## Adjusting the pressure until SiO2 (P3_221) has the required band gap

I looked for the pressure at which the band gap of SiO2 (P3_221) hits 6.055 eV (tolerance 0.040 eV), using PBE+D3(BJ) in GPAW. The structures were relaxed with PBE beforehand. Runs are only available at 0, 5, 10 and 20 GPa.

The first run, at 0 GPa, gives 5.710 eV. The value from the first run, at the edge of the available settings, is too low. That leaves one direction only, and 10 GPa gives 6.301 eV.

The last two runs, joined by a straight line, put the target near 5.8 GPa. The closest available, 5 GPa, gives 6.049 eV. That is within the tolerance, so the search stops here.